The goal is the pressure at which Hf2GeSnO8 (Immm) has a band gap of 1.985 eV, to within 0.020 eV. Each run uses PBE in CP2K. Runs are possible only at 0, 2.5, 5, 7.5 and 10 GPa.

The first setting tried is 0 GPa. It yields 1.746 eV. The value from the first run is too low. That run used an extreme setting, so every remaining setting lies on one side. We try 2.5 GPa next and get 1.832 eV.

A straight line through the last two runs reaches the target near 6.9 GPa. The nearest available setting is 7.5 GPa, which gives 1.990 eV. This is within the tolerance. The search ends.